Screening of films that contain sodium for a target ionisation energy

A search is made among 9 films that contain sodium for an ionisation energy of 7.16 eV, within 0.10 eV. One candidate at a time is calculated, with r2SCAN in GPAW. The crystal structures had been relaxed with a different method, PBEsol, before these calculations. The candidates and their band gap, taken from earlier calculations:

```
candidate,crystal structure,film,band gap (eV)
K2NaF3(110),–,"11 Å, Na at the surface",5.5
KNaH2(001),–,"11 Å, Na at the surface",3.4
NaInI2(010),–,"12 Å, Na at the surface",1.6
Na3Li2Zn5Sb5(100),–,"11 Å, Li at the surface",0.4
NaH(001),rock salt,21.6 Å,3.8
Na3YCl6(11-20),R-3,7.0 Å,5.3
NaBH4(001),P4_2/nmc,5.8 Å,6.6
NaLiGa2Te4(100),I-4,13.5 Å,1.8
NaI(110),rock salt,11.3 Å,3.9
```

Previous results for films that contain sodium indicate that a larger band gap mostly comes with a higher ionisation energy. Candidates were chosen with this in mind. The search starts with Na3Li2Zn5Sb5(100), for which an ionisation energy of 4.29 eV is obtained. The result is too low, so a crystal with a larger band gap is taken next: K2NaF3(110), with 5.5 eV. It gives 6.63 eV. Below target, so the next candidate has a larger band gap: NaBH4(001) at 6.6 eV, giving 7.12 eV. With this, a crystal matching the target of 7.16 eV is identified. The search ends here.